Among 12 crystals that contain sulfur, we want one whose minimum direct gap is 1.38 eV, within 0.06 eV. The minimum direct gap comes from PBE calculations in GPAW 26.7.0, one crystal at a time. Earlier calculations provide one more number per candidate, the formation energy. See the table.

\begin{tabular}{lrr}
\hline
candidate & structure & formation energy (eV/atom) \\
\hline
GaInS3 & R32 & -0.5138 \\
ZnPb5Se2S4 & C2/m & -0.5044 \\
ZnPb2Se2S & Cm & -0.5204 \\
Mg5Zn3SeS7 & P3m1 & -1.1692 \\
Mg2Cd3Te4S & Cm & -0.6814 \\
MoTeSO9 & Amm2 & -0.9332 \\
RbNa2S3 & Amm2 & -0.8307 \\
MgZn2CdS4 & Pm & -0.9145 \\
Ba2S3 & I4\_1md & -1.6458 \\
Zn2SeS & P6\_3mc & -0.7534 \\
Mg2SeS & R3m & -1.3366 \\
ZrSO & half-Heusler & -1.8393 \\
\hline
\end{tabular}

Earlier results for crystals that contain sulfur show a pattern. Those with a higher formation energy mostly have a smaller minimum direct gap. This guides our choice.

1. The search begins with Ba2S3, which gives 1.55 eV.
2. The result is too high, so we go to a higher formation energy. The next candidate is Mg2SeS (formation energy -1.3366 eV/atom). We get 2.65 eV.
3. The result for Mg2SeS moved away from the target. This goes against the rule of thumb. So the formation energy is not all that counts. We continue the search. To bring the value down I chose GaInS3, with a higher formation energy (-0.5138 eV/atom). It gives 0.37 eV.
4. The linear estimate for the formation energy is about -0.8783 eV/atom. No crystal left matches it exactly. MgZn2CdS4 comes closest with -0.9145 eV/atom and gives 1.85 eV.
5. We draw a straight line through the last two results. It points to a formation energy of about -0.7873 eV/atom. The closest remaining crystal is Zn2SeS (-0.7534 eV/atom). Its result is 1.38 eV.

This value is close enough to 1.38 eV. We have found our crystal.